Goal: find among 9 crystals of space group F-43m a crystal whose density is 4.9 g/cm³, within 0.1 g/cm³. Each candidate was calculated separately with r2SCAN in VASP 6.6.1. For each candidate, the mean atomic mass was known beforehand:

| candidate | mean atomic mass (u) |
|---|---|
| SrCaZrTiO6 | 36.28 |
| BaNaTiBiO6 | 51.32 |
| Co4NiCuS8 | 43.89 |
| KCaNbWO6 | 45.19 |
| Si7GeC8 | 22.83 |
| InAuPdSn | 134.23 |
| CaZrHfPbO6 | 61.30 |
| NaNbSnBiO6 | 53.96 |
| CsRbZrCl6 | 58.03 |

Earlier results had shown that, for crystals of space group F-43m, the mean atomic mass and density mostly rise together, a higher mean atomic mass going with a higher density. This informed the choice.

1. The search began with SrCaZrTiO6. Its density was 4.7 g/cm³.
2. The value was below the target. We moved to a higher mean atomic mass and took Co4NiCuS8 (43.89 u), which gave 5.0 g/cm³.

The result was within the tolerance, and the search ended with this crystal.